We search 13 crystals of space group Cm for one with a minimum optical phonon frequency of 58 cm⁻¹, within 4 cm⁻¹. One candidate at a time is calculated with PBEsol in the unnamed plane-wave code. Each candidate's bulk modulus is known from earlier calculations. The values are:

| candidate | bulk modulus (GPa) |
|---|---|
| AlGa3Sb3As | 55.17 |
| AlGaIn2AsP3 | 72.24 |
| TaNbP2 | 210.77 |
| Ga7AsP6 | 82.56 |
| ZnCdHg4Se6 | 53.33 |
| ZrTiPb2O6 | 117.49 |
| ZnInCuSe3 | 63.21 |
| AlGaInN3 | 172.41 |
| MgZn2Te2Se | 47.38 |
| Mg4Te3S | 38.76 |
| MgCu2SiSe3S | 71.60 |
| ScAlIn2N4 | 150.35 |
| ZnCd2Hg2S5 | 63.71 |

The choice is guided by earlier results for crystals of space group Cm. In these, the crystals with a higher bulk modulus mostly also have a higher minimum optical phonon frequency.

1. First, ScAlIn2N4 is calculated. The result is a minimum optical phonon frequency of 93 cm⁻¹.
2. The result is above the target. The next choice is a crystal with a lower bulk modulus: Ga7AsP6, at 82.56 GPa. It gives 70 cm⁻¹.
3. From the last two results, a straight line points to a bulk modulus near 47.19 GPa. MgZn2Te2Se is nearest among those left, with 47.38 GPa, and gives 33 cm⁻¹.
4. Linear estimate: a bulk modulus of about 71.15 GPa. Nearest candidate left: MgCu2SiSe3S, with 71.60 GPa. Result: 57 cm⁻¹.

No further crystals need to be checked, because this result is within the tolerance. This crystal is the one that was looked for.